Which of the crystals of three elements has the wanted longitudinal speed of sound

11 crystals of three elements. Looking for a longitudinal speed of sound of 4.89 km/s (within 0.08 km/s). One calculation per candidate, PBE in SIESTA. Mean atomic mass is already known for every candidate. Listed below.

| candidate | structure | mean atomic mass (u) |
|---|---|---|
| HfPtSi | half-Heusler | 133.9 |
| Li2MoO4 | spinel | 24.8 |
| LaZrHf2 | Pmm2 | 146.8 |
| NaInSe2 | R-3m | 73.9 |
| BaPdO2 | P4/mmm | 68.9 |
| HgCdSe2 | R3m | 117.7 |
| Al2SbAs | P-4m2 | 62.7 |
| AlInP2 | P-4m2 | 50.9 |
| NaLuO2 | I4_1/amd | 57.5 |
| ZnCuSe2 | R3m | 71.7 |
| Cd3HgS4 | P-43m | 83.3 |

We pick using a trend seen before in crystals of three elements. Those with a higher mean atomic mass mostly have a lower longitudinal speed of sound. The trend is not assumed beyond crystals of three elements. Started with Li2MoO4. Got 5.52 km/s. Over target, so higher mean atomic mass next. Candidate AlInP2, mean atomic mass 50.9 u. Result: 5.82 km/s. AlInP2 does not follow the rule. Other factors besides mean atomic mass matter. Going on. Over target, so higher mean atomic mass next. Candidate NaInSe2, mean atomic mass 73.9 u. Result: 3.76 km/s. Linear estimate: mean atomic mass near 61.3 u. Nearest remaining candidate is Al2SbAs, at 62.7 u. Got 5.21 km/s. From the last two results, a straight line points to a mean atomic mass of about 65.2 u. Ran BaPdO2 (68.9 u): 4.88 km/s. The crystal we looked for is found. The search ends.